Using UPET 0.3.1 with PET-MAD-S 1.6, I looked for the biaxial strain in the (001) plane at which the maximum zone-centre phonon frequency without LO shift of Cu2GeSe3 (Imm2) came to 263.7 cm⁻¹, allowing a deviation of 0.5 cm⁻¹. The set of settings open to calculation was -1, -0.5, 0, +0.5 and +1 %, and nothing else.

The first run, at +1 %, gave 257.9 cm⁻¹. The result from the first run, made at an end setting, was too low. Because no setting existed past that end, the search could only continue in one direction, and 0 % gave 262.2 cm⁻¹. A straight line through the last two runs reached the target at about -0.35 %. The nearest available setting was -0.5 %, which gave 264.6 cm⁻¹. No setting hit the target. The results for -0.5 % and 0 %, which are neighbours among the available settings, bracketed 263.7 cm⁻¹, but neither was within the tolerance. The closest was -0.5 % at 264.6 cm⁻¹, and a straight line between the two results reaches the target at about -0.31 %.